Finding the isotropic strain at which P (Cmce) reaches a target volume per atom

The volume per atom of P (Cmce) is to reach 18.00 Å³, within 0.03 Å³, by a suitable choice of isotropic strain. Calculations with PBE+D3(BJ) in the unnamed code find it. Runs are possible only at -1.34, 0, +0.65, +0.89 and +1.99 %.

Start at 0 %: the result is 17.59 Å³. So far the result is too low, and a stretched lattice has more volume per atom. This points to +0.65 %, which gives 17.94 Å³. Not far enough yet. The next run, further along at +0.89 %, gives 18.07 Å³. Result: no setting found. The neighbours +0.65 % and +0.89 % bracket 18.00 Å³, both outside the tolerance, and +0.65 % comes closer, at 17.94 Å³. Interpolating linearly, 18.00 Å³ would be reached at about +0.76 %.